We looked for a crystal among 12 crystals that contain scandium whose maximum zone-centre phonon frequency without LO shift is 524.07 cm⁻¹, with a tolerance of 20.00 cm⁻¹. Each candidate was calculated in turn with PET-MAD-S 1.6 in UPET 0.3.1. The table below lists the volume per atom of each candidate, taken from earlier calculations.

\begin{tabular}{lr}
\hline
candidate & volume per atom (Å³) \\
\hline
Sc5GaN6 (C2/m) & 11.0 \\
ScHfN2 (P4/nmm) & 11.5 \\
ScGaN2 (R-3m) & 10.3 \\
ScAlP2 (P-4m2) & 23.3 \\
Sc3In5N8 (Cmm2) & 15.2 \\
Y6ScInN8 (P2/m) & 14.0 \\
LuScF6 (P2/m) & 12.8 \\
YScBN3 (C2/m) & 10.8 \\
Sc2PBr (P4/mmm) & 18.7 \\
Y3ScGa2N6 (Cm) & 15.0 \\
ScP2S4Br (P4/mmm) & 23.7 \\
ScAl2BP4 (P3m1) & 19.6 \\
\hline
\end{tabular}

Our choice was guided by earlier results for crystals that contain scandium, where those with a larger volume per atom mostly have a lower maximum zone-centre phonon frequency without LO shift.

First we calculated Sc2PBr: 198.08 cm⁻¹. The result is too low. LuScF6, with a volume per atom of 12.8 Å³, is a candidate with a smaller volume per atom, and it gives 521.22 cm⁻¹. That is close enough, so this is the one.